# Target volume per atom of SiC (R3m) and the corresponding strain along [1-100] under uniaxial stress

Calculations with Tersoff in LAMMPS were used to find the strain along [1-100] under uniaxial stress at which SiC (R3m) attains a volume per atom of 10.39 Å³, within 0.01 Å³. Results can be obtained at -1, -0.5, 0, +0.5 and +1 %, and at no other settings.

The calculation at -1 %, the first of the series, gave 10.29 Å³. Because stretching a crystal usually gives it more volume, a value that is too low indicates on which side the next setting should lie. Accordingly, -0.5 % was tried, with a result of 10.32 Å³. By a linear estimate, the target is reached at about +0.67 %. The run at the nearest setting, +0.5 %, yielded 10.39 Å³. With this, the target was reached to within the tolerance after three runs in total.